Selection among crystals that contain oxygen by volume per atom

Objective: identify which of 11 crystals that contain oxygen has a volume per atom of 14.243 Å³, within 0.400 Å³. The volume per atom is calculated with PET-OMAD-S in UPET 0.3.1, one candidate at a time. For guidance, the already known mean atomic mass of the candidates is tabulated below.

```
candidate   structure  mean atomic mass (u)
ZrHfSiGeO8        I-4                 41.54
Ga3InO6            R3                 42.00
SrHfO3            R-3                 62.82
ZrO2             Pnma                 41.07
HgPbO3            R32                 91.16
InWO2            R-3m                 82.66
LiNbO3         P4/mbm                 29.57
Si2GeO6          C2/c                 24.98
SnO2            I-42d                 50.24
CoPdO2           R-3m                 49.34
TiSi3O8          P2/m                 21.68
```

The choice of candidate follows a trend seen in earlier results for crystals that contain oxygen. There, a higher mean atomic mass mostly comes with a larger volume per atom.

1. The first candidate is ZrHfSiGeO8, with a volume per atom of 10.008 Å³.
2. Since the value falls short of the target, SrHfO3 is chosen next for its higher mean atomic mass of 62.82 u. Result: 14.479 Å³.

This is the crystal sought, and the search ends.